Adjusting the biaxial strain in its plane to set the ionisation energy of GeS (single layer)

For GeS (single layer), the aim was to find the biaxial strain in its plane at which the ionisation energy came to 5.09 eV, to within 0.01 eV. This was done by calculations with PBE, using CP2K 2026.2. Only the settings -2, -1, 0, +1 and +2 % were open to calculation.

A first run was made at -1 %. It gave 5.17 eV. The value was too high. Since one run alone did not indicate the direction, a second one followed at 0 %, giving 5.21 eV. A straight line through the last two runs reached the target at about -3.0 %. The nearest available setting was -2 %, which gave 5.09 eV. With this value inside the tolerance, the search was complete after three runs.